## Screening crystals that contain rhodium by Debye temperature

To find which of 9 crystals that contain rhodium reaches a Debye temperature of 364 K (within 9 K), I calculated candidates one after the other using MACE-MPA-0 in MACE 0.3.16.

Here are the known values of the mean atomic mass for all the candidates.

\begin{tabular}{lr}
\hline
candidate & mean atomic mass (u) \\
\hline
AlNiCuRh (Pmm2) & 63 \\
Zn2RhRu (Heusler) & 84 \\
AuRh3 (Cu3Au type) & 126 \\
PtRhSi (half-Heusler) & 109 \\
Fe5CuRh4 (P4/m) & 75 \\
Al3CoRhRu (Amm2) & 57 \\
AlRh (CsCl type) & 65 \\
Al4CoPtRh2 (P4/mmm) & 71 \\
Al2RhRu (P4/mmm) & 64 \\
\hline
\end{tabular}

Among crystals that contain rhodium, a higher mean atomic mass has mostly gone with a lower Debye temperature in earlier results. That steered which candidate I picked next. First up was AlRh, with a result of 502 K. The value was above the target. Going to a higher mean atomic mass meant Zn2RhRu, at 84 u, which gave 369 K. That puts it within the tolerance, so I stopped the search with this crystal.